The pressure at which the volume per atom of ZrZn2 (cubic Laves) equals 15.954 Å³, to within 0.040 Å³, is found by calculations in GPAW 26.7.0 with r2SCAN. The set of settings for which results can be obtained is limited to 0, 2, 4 and 6 GPa.

The search begins at 0 GPa, where the value is 16.508 Å³. With the value too high, the next setting is chosen on the side indicated by physics: pressure lowers the volume per atom. This gives 2 GPa, with the result 16.227 Å³. Fitting a straight line to the last two runs gives roughly 3.9 GPa. The closest setting is 4 GPa, where the value is 15.968 Å³. The tolerance is met, so no further run is needed.